# A search of crystals that contain lanthanum for a specified formation energy

This section identifies a crystal among 14 crystals that contain lanthanum whose formation energy equals −2.594 eV/atom within 0.080 eV/atom. Each candidate is calculated in turn with RPA@r2SCAN in VASP. The crystal structures come from a prior relaxation with r2SCAN. The table below lists the mean atomic mass, which we know in advance for all candidates.

```
candidate	mean atomic mass (u)
La2HSe2F (P-6m2)	75.96
LaO2 (I4/mmm)	56.97
LaAgO3 (cubic perovskite)	58.96
LaAl2BiO6 (P-3m1)	49.78
La2HS2F (P-6m2)	60.32
La2AlInO6 (R-3)	51.56
LaAuO3 (cubic perovskite)	76.78
La2HSeSF (P3m1)	68.14
LaCuO3 (cubic perovskite)	50.09
LaAlO3 (R-3c)	42.78
La2ScAlO6 (R-3)	44.58
La2AlGaO6 (R-3)	47.05
LaAgO2 (R-3m)	69.69
La2MgTiO6 (R-3)	44.60
```

Earlier results for crystals that contain lanthanum show that those with a higher mean atomic mass mostly have a higher formation energy, and this guides the choice of candidates.

Our first calculation, for La2AlInO6, gives −3.161 eV/atom. The result lies below the target, which points to La2HS2F with its higher mean atomic mass of 60.32 u. It yields −2.577 eV/atom. This crystal fulfils the criterion, which concludes the search.